We want the strain along [001] under uniaxial stress at which ReWMo2S8 (Pmm2) has a density of 6.58 g/cm³, to within 0.01 g/cm³. To find it we run PBE+D3(BJ) in VASP at several settings. The setup allows runs at -1.5, -0.75, 0, +0.75 and +1.5 % and at nothing in between.

A first calculation at -1.5 % yields 6.64 g/cm³.

The current result is too high. It helps to recall that stretching a crystal usually lowers its density. Following that, we moved to 0 %, with a result of 6.58 g/cm³. That meets the target of 6.58 g/cm³ within the tolerance, so no further runs are needed.